The question is which biaxial strain in the (11-20) plane gives CdZnS2 (P3m1) a volume per atom of 21.83 Å³, within 0.05 Å³. It was answered by calculations with PBEsol in GPAW. Bear in mind that we can only look at 0, +1.5, +3 and +4.5 %, since those are the settings for which runs can be done here.

Starting from +3 %, the first result is 22.52 Å³. The value so far is too high. Since stretching a crystal usually gives it more volume, the next setting to try is +1.5 %, which gives 22.16 Å³. A straight line through the last two runs reaches the target at about +0.1 %. The nearest available setting is 0 %, which gives 21.83 Å³. That meets the target within the tolerance, which ends the search after three runs.